### Finding the biaxial strain in its plane at which WMoSe4 (single layer) reaches a target band gap

To determine at which biaxial strain in its plane the band gap of WMoSe4 (single layer) comes to 1.55 eV (within 0.01 eV), we performed a series of PBEsol calculations with ABINIT. Runs can be carried out only at 0, +1, +2 and +3 %, with no intermediate settings.

We began at +2 %, which yields 1.40 eV. This falls below the target, so a second run at 0 % was needed to see which way to proceed, and it gives 1.55 eV. Since this is within the tolerance, the search is complete after two runs.